Using LDA in VASP 6.6.1, the electron affinity of 10 sheets that contain selenium is calculated one at a time until one comes to 5.51 eV, within 0.06 eV. The structures used here come from an earlier relaxation with PBE+D3(BJ), not with the method used for these values.

We already have the band gap of each candidate from earlier calculations. I have listed them here:

```
candidate,form,band gap (eV)
As2Se3,3 layers,0.9
GeAsSe,2 layers,1.5
NbSe2Br2,2 layers,0.9
ZrSn3Se8,2 layers,0.2
InSe,single layer,1.5
Hf4Se3S5,3 layers,0.6
GaInSeS,4 layers,0.7
HfSn2SeS5,2 layers,0.4
PtSe2,2 layers,0.1
WMoSe4,3 layers,0.9
```

For sheets that contain selenium, earlier results suggest that the band gap and the electron affinity mostly move in opposite directions: a larger band gap tends to mean a smaller electron affinity. I chose the candidates with this in mind.

Starting with NbSe2Br2, the result was 4.46 eV. Since the result is below the target, I moved to a smaller band gap and took ZrSn3Se8 (0.2 eV), which gave 5.99 eV. A straight line through the last two results puts the target at a band gap of about 0.4 eV. Of the candidates left, HfSn2SeS5 comes nearest, at 0.4 eV, and it gave 5.87 eV. The result lies above the target. The next candidate was GaInSeS, with a larger band gap of 0.7 eV, and it gave 5.11 eV. Drawing a straight line through the last two results, the target should lie near a band gap of 0.5 eV. The closest remaining candidate is Hf4Se3S5 (0.6 eV), which gave 5.48 eV. Since that is close enough to 5.51 eV, this crystal is the one the search was meant to find, and the search ends after five runs.